The longitudinal speed of sound of 10 crystals of space group P4/mmm is calculated one by one with optB88-vdW in SIESTA until one comes to 5.60 km/s within 0.10 km/s.

Candidates listed with their known mean atomic mass:

```
candidate  mean atomic mass (u)
ZrTiN2                       42
ZnCdO2                       52
NaBi                        116
SrCuO2                       46
CoIr                        126
Rb2Sn2O5                     54
Li2PbAsN                     62
La2PN                        81
HfGeN2                       70
Y2PN                         56
```

Among crystals of space group P4/mmm, a higher mean atomic mass has mostly gone with a lower longitudinal speed of sound in earlier results. The choice of the next candidate relies on this, within crystals of space group P4/mmm only.

First candidate: La2PN, giving 5.26 km/s.

Below target, so a lower mean atomic mass is needed. HfGeN2, at 70 u, gives 5.61 km/s.

This matches the target of 5.60 km/s within the tolerance, so the crystal is the one looked for.